Here it is shown how the pressure can be found at which the lattice parameter a of Mg4Zn3O7 (R-3m) equals 2.96 Å to within 0.01 Å. Each run is a calculation with PBEsol in VASP. For this question, the settings at which runs can be carried out are 0, 2, 4 and 8 GPa, and no others.

To begin with, a calculation is made at 0 GPa. It gives 3.00 Å. A value that is too high has been obtained. As pressure usually shortens the lattice parameters, the next run is made at 4 GPa. This run yields 2.98 Å. A linear estimate from the last two runs puts the target at about 8.0 GPa. Since the nearest setting that can be used is 8 GPa, the next run is made there. It gives 2.96 Å. This is within the tolerance, so the search is complete.